At which biaxial strain in the (001) plane does the volume per atom of SiC (zinc blende) reach 10.00 Å³, within 0.03 Å³? Calculations with revTPSS in VASP 6.6.1 answer this. Calculations are available only at -3.6, -2.4, -1.2 and 0 %.

The search begins at 0 %, giving 10.34 Å³. The current value is too high. It is known that stretching a crystal usually gives it more volume, so the search moves to -2.4 % and obtains 10.01 Å³. This meets the target within the tolerance, and no further runs are needed.